Task: which of 10 crystals of space group P4/mmm that contain fluorine has a minimum direct gap of 2.6 eV, within 0.2 eV? We calculate the minimum direct gap with PBEsol in GPAW, one candidate at a time.

We already know the volume per atom of every candidate from earlier calculations:

```json
[
  {"candidate": "NbO2F", "volume per atom (Å³)": 15.0},
  {"candidate": "AlPbS2F", "volume per atom (Å³)": 17.2},
  {"candidate": "Rb2SnPbF6", "volume per atom (Å³)": 21.1},
  {"candidate": "RbKHg2F6", "volume per atom (Å³)": 18.6},
  {"candidate": "RbKZn2F6", "volume per atom (Å³)": 13.6},
  {"candidate": "CsRbPb2F6", "volume per atom (Å³)": 21.9},
  {"candidate": "CsRbMg2F6", "volume per atom (Å³)": 14.0},
  {"candidate": "RbMg2TlF6", "volume per atom (Å³)": 13.5},
  {"candidate": "CaMgF4", "volume per atom (Å³)": 11.7},
  {"candidate": "Tl2BrF", "volume per atom (Å³)": 30.0}
]
```

Which candidate comes next? For crystals of space group P4/mmm that contain fluorine, earlier results help. A larger volume per atom there mostly means a smaller minimum direct gap. We start with CaMgF4. Its minimum direct gap comes out as 6.3 eV. The result is too high. Next comes a crystal with a larger volume per atom. We take Rb2SnPbF6 (21.1 Å³) and get 1.9 eV. From the last two points, a straight line suggests a volume per atom near 19.6 Å³. We take RbKHg2F6, which has 18.6 Å³. The result is 2.5 eV. The search ends here, after three runs. This is the crystal we looked for.